**The volume per atom of W3Mo5N8 (Cm) as a function of biaxial strain in the (001) plane**

At which biaxial strain in the (001) plane does the volume per atom of W3Mo5N8 (Cm) come to 9.774 Å³, within 0.030 Å³? We answer this with PBEsol calculations in VASP 6.6.1. Calculations are available only at -2, -1, 0, +1 and +2 %.

We begin at 0 %, which gives 9.902 Å³. It is known that stretching a crystal usually gives it more volume. As the result was too high, the search moved to -1 % and obtained 9.766 Å³. The target of 9.774 Å³ is thus met within the tolerance, and the search stops here. Between the runs, interpolation gives about -0.94 % for a value of exactly 9.774 Å³.